For Sc2CO (R-3m), the biaxial strain in the (0001) plane was sought at which the mean nearest-neighbour distance equalled 2.2673 Å to within 0.0010 Å. The mean nearest-neighbour distance was calculated with PBEsol using VASP. Only the settings -0.8, 0, +0.8 and +1.6 % were accessible to the calculations.

A first calculation was carried out at 0 % and gave 2.2583 Å.
The current value was too low, and because stretching a crystal usually moves its atoms apart, the search turned to the side this implied. At +0.8 % the result was 2.2675 Å.
The value was within the tolerance, so the search concluded after two runs.
Interpolating between the runs, the setting for precisely 2.2673 Å was estimated at about +0.783 %.